Which share of C replaced by Si gives the density we want for C (diamond)

For C (diamond) we search for the share of C replaced by Si that gives a density of 2.49 g/cm³ within 0.05 g/cm³. Each run is an MEAM calculation in LAMMPS 22 Jul 2025. Runs are possible only at 0, 50, 87.5 and 100 %.

Starting point: 100 %, which gives 2.33 g/cm³. With the first run at an end of the range and its value too low, there is just one side left to search. Next in line is 87.5 %, giving 2.46 g/cm³. This is close enough to the target of 2.49 g/cm³, and the search stops after two runs.